The question here is at which strain along [001] under uniaxial stress the uniaxial stress of Ni3IrSi2Ge2 (Pm) reaches 2.723 GPa, within 0.300 GPa. Calculations with PET-OMat-S in UPET 0.3.1 are used to answer it. Within this work, runs are possible at -2.4, -1.2, +1.2 and +2.4 % and at no other settings.

A first run is made at −2.4 % and gives −2.685 GPa. It is known that more stretching needs more tensile stress. With the present value too low, the next run therefore uses −1.2 %, which yields −1.405 GPa. According to a linear estimate from the last two runs, the target lies near +2.7 %. The closest available setting, +2.4 %, gives 2.739 GPa. The tolerance is satisfied at this point, which concludes the search.